**Looking among crystals of space group P2_1/c for one with a given formation energy**

The aim is to find, among 11 crystals of space group P2_1/c, a crystal whose formation energy is -2.53 eV/atom to within 0.10 eV/atom. Each candidate is calculated in turn with LDA using CP2K 2026.2.

Earlier calculations already give the mean nearest-neighbour distance for every candidate, as listed here:

| candidate | mean nearest-neighbour distance (Å) |
|---|---|
| ZrSe2 | 2.6316 |
| SiGeO4 | 1.7716 |
| CdP4 | 2.2587 |
| ZnCdSe4 | 2.4743 |
| ZrS2 | 2.5044 |
| TiO2 | 1.9009 |
| ZrO2 | 2.0701 |
| VO2 | 1.9041 |
| ZnP4 | 2.2238 |
| InCuBr3 | 2.5648 |
| BiSe | 2.7298 |

Among crystals of space group P2_1/c, earlier results indicate that a larger mean nearest-neighbour distance usually goes with a higher formation energy. That trend is used to guide the search.

Starting with ZrS2, the calculation gives -1.76 eV/atom. That is too high, so the next candidate should have a mean nearest-neighbour distance that is smaller: CdP4, with 2.2587 Å. It gives -0.08 eV/atom. The result for CdP4 moved away from the target, against the rule of thumb, so the mean nearest-neighbour distance is evidently not all that matters. The search continues regardless. Being too high, this calls for a candidate with a mean nearest-neighbour distance that is smaller. SiGeO4, at 1.7716 Å, gives -2.51 eV/atom. This is the one we were after, which ends the search after three runs.